Among 8 crystals of space group P3m1, the task is to identify a crystal whose transverse speed of sound equals 3.203 km/s within 0.050 km/s. Each candidate in turn is calculated with CHGNet 0.3.0 in the chgnet package. For each candidate, the mean nearest-neighbour distance is already known from earlier calculations. These values are listed below.

| candidate | mean nearest-neighbour distance (Å) |
|---|---|
| Cd5CoO6 | 2.1622 |
| InAlN2 | 1.9691 |
| Mg5CoO6 | 1.9985 |
| MgCuO2 | 1.9703 |
| ZnSiN2 | 1.7971 |
| GaInAs2 | 2.5436 |
| ZnSnN2 | 2.0588 |
| ZnGeN2 | 1.8900 |

Earlier results for crystals of space group P3m1 indicate that a larger mean nearest-neighbour distance mostly goes together with a lower transverse speed of sound. The choice of candidates was based on this.

The search begins with ZnGeN2, for which the calculation gives 2.685 km/s. The value falls short of the target, and the search therefore moves to a smaller mean nearest-neighbour distance. For ZnSiN2, with a mean nearest-neighbour distance of 1.7971 Å, the result is 3.221 km/s. This crystal is therefore the one that was sought, found after two runs.